Goal: among 13 crystals of three elements, find one whose minimum direct gap is 1.64 eV within 0.10 eV. Calculations use PBEsol in VASP, one crystal at a time. The relaxed structures come from LDA.

For all candidates, the mean atomic mass is known in advance:

| candidate | mean atomic mass (u) |
|---|---|
| Si2GeN4 (P2_1/m) | 26.40 |
| SrAu2Se4 (I4_1/a) | 113.92 |
| Ga2InAs3 (Imm2) | 79.84 |
| TiSi7C8 (P3m1) | 21.28 |
| BaAu2Se4 (I4_1/a) | 121.02 |
| TaAlO4 (Pc) | 45.32 |
| NbSbO4 (Cmmm) | 46.44 |
| LiNbO3 (R-3) | 29.57 |
| SrAu2O4 (I4_1/a) | 77.94 |
| Ga2SbAs (P-4m2) | 84.03 |
| Sc2InN3 (C2/m) | 41.13 |
| CaAu2Se4 (I4_1/a) | 107.13 |
| AlGa2Sb3 (P3m1) | 88.62 |

We use a trend from earlier results for crystals of three elements: where the mean atomic mass is higher, the minimum direct gap is mostly smaller.

The search begins with Ga2InAs3. The result is 0.19 eV.

Below target. TaAlO4 has a lower mean atomic mass, 45.32 u, and gives 3.28 eV.

This is too high, so we pick a crystal with a higher mean atomic mass: SrAu2O4, at 77.94 u. It gives 1.71 eV.

This is the crystal we wanted. We stop here.